The minimum direct gap of CuHgSBr (Pmma) as a function of biaxial strain in the (100) plane: search for the target value

The biaxial strain in the (100) plane at which the minimum direct gap of CuHgSBr (Pmma) reaches 0.500 eV within 0.004 eV is sought. It is determined by PBE calculations with GPAW 26.7.0. The settings available for runs are limited to 0, +1, +2 and +3 %.

Starting at +1 %, the result is 0.531 eV.

This is too high, and the direction is not yet known, so a second run is made at 0 %. It gives 0.501 eV. This result lies within the tolerance of the target value, so no further runs were made.